At which pressure does Li2TaNbO6 (P4/m) attain a minimum direct gap of 2.32 eV within 0.01 eV? I address this question with PBE in CP2K. Only the settings 0, 5, 10 and 20 GPa could be computed, so the answer has to be chosen from among them.

I begin at 0 GPa, where I find 2.41 eV. I began at an extreme of the setting range and obtained a value above the target. That left settings on one side only, and I continued with 5 GPa, which yielded 2.36 eV.

A straight line through the last two runs reaches the target at about 9.0 GPa. The nearest available setting is 10 GPa, which gives 2.32 eV. This is close enough to 2.32 eV to meet the tolerance, and I stopped there.